Among crystals with the zinc-blende structure, a crystal with a given band gap

Which of 12 crystals with the zinc-blende structure has a band gap of 1.44 eV, within 0.10 eV? The band gap is calculated with LDA in ABINIT for one candidate at a time. Before these calculations, the structures were relaxed with another method, r2SCAN.

Listed below is the mean atomic mass of every candidate, which is known in advance.

<table>
<tr><th>candidate</th><th>mean atomic mass (u)</th></tr>
<tr><td>InP</td><td>72.90</td></tr>
<tr><td>GaP</td><td>50.35</td></tr>
<tr><td>SiC</td><td>20.05</td></tr>
<tr><td>YSb</td><td>105.33</td></tr>
<tr><td>BeS</td><td>20.54</td></tr>
<tr><td>SiSn</td><td>73.40</td></tr>
<tr><td>PbS</td><td>119.63</td></tr>
<tr><td>BN</td><td>12.41</td></tr>
<tr><td>GeC</td><td>42.32</td></tr>
<tr><td>SnC</td><td>65.36</td></tr>
<tr><td>InAs</td><td>94.87</td></tr>
<tr><td>HgS</td><td>116.33</td></tr>
</table>

Among crystals with the zinc-blende structure, a higher mean atomic mass has mostly gone with a smaller band gap in earlier results, and this guides the search. Calculated first, GeC gives 1.61 eV. Since the result is too high, the next candidate has a higher mean atomic mass. This is GaP, at 50.35 u, and it gives 1.45 eV. The crystal thus meets the target within the tolerance, and the search ended.